Find the pressure for which the electron mean free path at 300 K of TaB2 (P6/mmm) is 7.08 nm, to within 0.05 nm. The electron mean free path at 300 K comes from PBEsol calculations in the unnamed code. The available settings are 0, 2, 4 and 8 GPa. There are no runs at any other setting.

First run, at 8 GPa: 7.53 nm. We started at one end of the settings and landed too high. So the search continues on the only side left, with 2 GPa, giving 6.84 nm. Draw a straight line through the last two points: it hits the target near 4.1 GPa. We take 4 GPa, the closest setting, and get 7.07 nm. That is within the tolerance, so the search stops here.